Screening crystals that contain titanium by bulk modulus

The question now is which of 10 crystals that contain titanium has a bulk modulus of 132 GPa, to within 7 GPa. I calculate the bulk modulus with PET-OMat-S in UPET, one candidate at a time. The table below lists the formation energy of every candidate, taken from earlier calculations.

| candidate | formation energy (eV/atom) |
|---|---|
| HfTi3NbN5 (I4mm) | -1.606 |
| MgTiTlAg (F-43m) | 0.057 |
| TiSi4C5 (I-4m2) | -0.174 |
| TiMo3N4 (P-6m2) | -0.768 |
| TiCdN2 (R-3m) | -0.573 |
| HfTiGa4 (Pmmm) | -0.290 |
| ZrTi2VSi6Ge2 (C2) | -0.461 |
| TiN (rock salt) | -1.783 |
| Ti2Ni (antifluorite) | 0.047 |
| Ti3Co4Cu (R-3m) | -0.338 |

For crystals that contain titanium, I know from earlier results that the bulk modulus mostly falls as the formation energy rises. Where I need a lower bulk modulus, I pick a candidate whose formation energy is higher.

I start with HfTiGa4, whose bulk modulus comes out at 93 GPa.

Too low, then. I move to TiCdN2, whose formation energy is lower at -0.573 eV/atom, and get 184 GPa.

A linear estimate from the last two runs gives a formation energy of about -0.411 eV/atom. The closest candidate still available is ZrTi2VSi6Ge2, at -0.461 eV/atom, and it comes out at 134 GPa.

That is within the tolerance, so this is the crystal I was looking for.